Among 12 crystals that contain aluminium, one is sought whose volume per atom lies within 0.5 Å³ of 20.8 Å³. Each candidate is calculated in turn with PET-OMat-S in UPET. The mean atomic mass of each candidate is already known and is listed below.

```
candidate      structure  mean atomic mass (u)
Al5As2P3            Imm2                    38
Al3Ga4InSbAs7         Pm                    70
Al8CoCu2Ru        I4/mmm                    42
Al4NiCu             Cmmm                    38
AlGaCO              P3m1                    31
Al2FeNi          Heusler                    42
Al2B3As5             R3m                    46
Sc2AlN3             Immm                    26
ZnAlInTe2S2           C2                    75
Al3Co              P-6m2                    35
AlGaIn2SeS5           P1                    57
AlFeAsN             P3m1                    43
```

Earlier results for crystals that contain aluminium show that those with a higher mean atomic mass mostly have a larger volume per atom. This guides the choice of candidates.

Candidate 1: AlFeAsN. Result: 15.8 Å³. Below target. Next: AlGaIn2SeS5, higher mean atomic mass (57 u). Result: 21.1 Å³. This crystal meets the target of 20.8 Å³, which concludes the search after two runs.